Tuning the mean nearest-neighbour distance of TaC (rock salt) by share of Ta replaced by W

At which share of Ta replaced by W does the mean nearest-neighbour distance of TaC (rock salt) reach 2.1748 Å, within 0.0020 Å? Calculations with PBEsol in VASP answer this. Calculations can be done at 0, 25, 50, 75 and 100 % and at no other setting.

At 0 %, the first run gives 2.2217 Å.

A value that is too high at the outermost setting leaves a single direction open. The search therefore continues with 25 % and obtains 2.2096 Å.

A linear estimate from the last two runs puts the target at about 97 %. The nearest available setting, 100 %, gives 2.1749 Å.

The result lies close enough to 2.1748 Å, so the search stops after three runs.